The aim is to find the biaxial strain in the (010) plane at which the band gap of SiGeO4 (P2_1/c) reaches 2.253 eV, within 0.050 eV. This is determined by calculations with PBE in Quantum ESPRESSO. Calculations are available only at the following settings: -2.4, -1.2, 0, +1.2 and +2.4 %.

The first run, at 0 %, gives 2.688 eV. The target has been exceeded. A second point is needed to determine the direction, so a run at -1.2 % follows, giving 2.929 eV.

A straight line through the last two runs reaches the target at about +2.2 %. The nearest available setting is +2.4 %, which gives 2.271 eV. The result matches the target within the tolerance, and the workflow stops after three runs.